The question here is which of 17 crystals of space group P-3m1 has a maximum zone-centre phonon frequency without LO shift of 443.21 cm⁻¹, within 20.00 cm⁻¹. The maximum zone-centre phonon frequency without LO shift is calculated for one candidate at a time with PET-OMat-S in UPET.

From earlier calculations, the mean nearest-neighbour distance is available for every candidate. These values appear in the table that follows.

```json
[
  {"candidate": "Zn3TeSe2", "mean nearest-neighbour distance (Å)": 2.72},
  {"candidate": "Fe2Pd", "mean nearest-neighbour distance (Å)": 2.60},
  {"candidate": "NbCrRu4N6", "mean nearest-neighbour distance (Å)": 2.10},
  {"candidate": "BaCaLi2As2", "mean nearest-neighbour distance (Å)": 2.85},
  {"candidate": "Co2PdSi6", "mean nearest-neighbour distance (Å)": 2.31},
  {"candidate": "Mn3Ga2InNi6", "mean nearest-neighbour distance (Å)": 2.48},
  {"candidate": "KEuAu2As2", "mean nearest-neighbour distance (Å)": 2.85},
  {"candidate": "HfTi2CN2", "mean nearest-neighbour distance (Å)": 2.18},
  {"candidate": "ScAl2FeO6", "mean nearest-neighbour distance (Å)": 1.92},
  {"candidate": "Ti3Fe6Sn2C", "mean nearest-neighbour distance (Å)": 2.30},
  {"candidate": "NiPd", "mean nearest-neighbour distance (Å)": 2.53},
  {"candidate": "Al6Co2CuIr3", "mean nearest-neighbour distance (Å)": 2.55},
  {"candidate": "ZrTa", "mean nearest-neighbour distance (Å)": 3.02},
  {"candidate": "W2MoO9", "mean nearest-neighbour distance (Å)": 1.92},
  {"candidate": "PdPt2Sn6", "mean nearest-neighbour distance (Å)": 2.83},
  {"candidate": "Al2PN", "mean nearest-neighbour distance (Å)": 2.21},
  {"candidate": "HfNbAlC", "mean nearest-neighbour distance (Å)": 2.39}
]
```

The choice of the next candidate draws on earlier results for crystals of space group P-3m1: there, a larger mean nearest-neighbour distance mostly accompanies a lower maximum zone-centre phonon frequency without LO shift.

1. The first candidate is Ti3Fe6Sn2C, with a maximum zone-centre phonon frequency without LO shift of 409.60 cm⁻¹.
2. With the value too low, Al2PN follows, having a smaller mean nearest-neighbour distance of 2.21 Å. It gives 451.17 cm⁻¹.

Since the result is close enough to the target of 443.21 cm⁻¹, this is the crystal sought, found after two runs.